We ask at which biaxial strain in the (0001) plane the mean nearest-neighbour distance of SiGe (wurtzite) reaches 2.3633 Å, within 0.0020 Å. We answer this with PBEsol calculations in GPAW 26.7.0. Calculations are available only at -2.4, -1.6, -0.8 and 0 %.

The first run, at 0 %, gives 2.4012 Å. The current result is too high. It is known that stretching a crystal usually moves its atoms apart. This points to -1.6 %, which yields 2.3756 Å. Fitting a straight line to the last two points gives roughly -2.37 %. The nearest setting we can use is -2.4 %. It returns 2.3635 Å. The target, 2.3633 Å, is thus met within the tolerance. In total the search took three runs.